Calculations with SevenNet-l3i5, run in SevenNet, were set up to find the biaxial strain in the (001) plane at which the volume per atom of SiGeO4 (C2) reached 17.64 Å³, give or take 0.07 Å³. Only a fixed set of settings was available for the simulations: 0, +1.5, +3 and +4.5 %.

The first run, at 0 %, gave 16.31 Å³. With the current value too low, the search drew on a basic fact: stretching a crystal usually gives it more volume. Following it, the next run was made at +3 % and gave 17.20 Å³. According to a linear estimate from the last two points, the target lay at about +4.5 %. The run at +4.5 %, the nearest setting, gave 17.67 Å³. That settled it. The result lay within the tolerance, and three runs had been enough.